**Finding a crystal with a chosen transverse speed of sound among crystals that contain sodium**

This section searches 14 crystals that contain sodium for a transverse speed of sound of 2.845 km/s, with a tolerance of 0.100 km/s. The transverse speed of sound is calculated for each candidate in turn, with SevenNet-l3i5 in SevenNet.

The following values of mean nearest-neighbour distance come from earlier calculations on the candidates.

| candidate | structure | mean nearest-neighbour distance (Å) |
|---|---|---|
| Na3Sc3Ga2N6 | P-6 | 2.029 |
| NaEuTl2 | P4/mmm | 3.359 |
| NaAuO | P4/mmm | 2.189 |
| NaYSi2O6 | P4/mmm | 1.928 |
| Na3CaBiSe4 | P-43m | 2.877 |
| Na4Mg2SeS3 | P1 | 2.666 |
| NaLiAl2O4 | C2/m | 2.005 |
| NaNb4O5F | P4/mmm | 2.184 |
| NaBO2 | P2_1/c | 1.596 |
| Na4LiF5 | R-3m | 2.280 |
| KNaNb2O6 | R3m | 2.064 |
| NaZr2BiO6 | C2/m | 2.082 |
| Na2AlIn | F-43m | 3.128 |
| NaAgSe | P4/mmm | 2.854 |

Among crystals that contain sodium, a larger mean nearest-neighbour distance has mostly gone with a lower transverse speed of sound in earlier results, and the search uses this as a guide.

For the first candidate, NaLiAl2O4, the result is 5.078 km/s.

That is too high, so a crystal with a larger mean nearest-neighbour distance comes next: Na3CaBiSe4, whose mean nearest-neighbour distance is 2.877 Å. It gives 1.362 km/s.

A linear estimate places the target at a mean nearest-neighbour distance of about 2.529 Å. The nearest candidate still available is Na4Mg2SeS3, with 2.666 Å, and its result is 2.418 km/s.

Too low, so Na4LiF5 is tried next, with a smaller mean nearest-neighbour distance of 2.280 Å. Its result is 3.107 km/s.

The search ended without a match. Judging by the results so far and the rule that guided the search, the wanted crystal should have a mean nearest-neighbour distance between 2.280 Å and 2.666 Å, but none of the untried candidates falls in that range. The closest result was that of Na4LiF5, at 3.107 km/s.